At which strain along [100] under uniaxial stress does La2LuYO6 (Pm) have a transverse strain of -0.3 %? Tolerance 0.1 %. Runs use MACE-MPA-0 in MACE. We can compute at -3, -1.5, +1.5 and +3 % and at no other settings.

Started at -3 %. Result: 0.9 %.

Value too high at this point. A crystal that is stretched in one direction usually shrinks across it, so we try +1.5 % next. The run gives -0.4 %.

This meets the target of -0.3 %. Done after two runs.